### Locating the pressure at which Pb (fcc) attains a target Grüneisen parameter

Calculations with PBEsol, performed in VASP, are used to determine the pressure at which the Grüneisen parameter of Pb (fcc) equals 2.114 to within 0.010. Calculations are available only at the following settings: 0, 1, 2 and 4 GPa.

A first calculation is made at 0 GPa and returns 2.358.

The initial calculation was made at an extreme setting and produced a value above the target. This leaves only settings on one side, and the search proceeds to 2 GPa, for which the result is 2.204.

A linear estimate from the last two runs places the target near 3.2 GPa. The closest setting available is 4 GPa, which yields 2.120.

At 4 GPa the value of 2.120 meets the target, and the search concludes after three runs.